### Target volume per atom of MgCdF4 (Cmmm) via control of biaxial strain in the (001) plane

Objective: find the biaxial strain in the (001) plane at which the volume per atom of MgCdF4 (Cmmm) reaches 12.960 Å³ within 0.010 Å³. Each run is a PET-MAD-S 1.6 calculation in UPET 0.3.1. Runs are available only at the following settings: -0.5, 0, +0.5 and +1 %.

At 0 %, the calculated value is 13.035 Å³.

The current result is too high. It is known that stretching a crystal usually gives it more volume. Accordingly, -0.5 % is chosen next. Result: 12.964 Å³.

The search is terminated: the tolerance is satisfied after two runs.